Goal: among 12 films that contain tin, find one whose ionisation energy is 7.9 eV within 0.1 eV. Calculations use PBE in the unnamed plane-wave code, one crystal at a time.

Earlier calculations provide the following values of mean nearest-neighbour distance for the candidates.

| candidate | crystal structure | film | mean nearest-neighbour distance (Å) |
|---|---|---|---|
| GeSn2Te2Se(11-20) | P3m1 | 6.5 Å | 2.7387 |
| SnPbSeS(11-20) | R3m | 6.4 Å | 2.6555 |
| Sn3N4(0001) | P6_3/m | 6.9 Å | 2.0151 |
| SnGeSiC(11-20) | R3m | 7.5 Å | 2.0614 |
| NaSnP(11-20) | P6_3mc | 5.9 Å | 2.6521 |
| Si3Ge2SnC2(11-20) | P3m1 | 9.1 Å | 2.0336 |
| SnSiO4(100) | P-42_1m | 4.5 Å | 1.6999 |
| SiGeSnN4(010) | P2_1/m | 7.9 Å | 1.7886 |
| SnO2(0001) | P3_121 | 10.6 Å | 1.9580 |
| GeSnO4(001) | P2_1/c | 5.1 Å | 1.8577 |
| ZnSnN2(100) | Pca2_1 | 5.9 Å | 1.9703 |
| Ge2Sn2C(010) | Cm | 3.9 Å | 2.2487 |

In films that contain tin, a lower ionisation energy mostly goes with a larger mean nearest-neighbour distance, according to earlier results. This guides the search.

The first candidate is GeSnO4(001). Its ionisation energy comes out as 7.4 eV. This is too low, so we pick a crystal with a smaller mean nearest-neighbour distance: SnSiO4(100), at 1.6999 Å. It gives 7.9 eV. That is the crystal we were after. The search ends.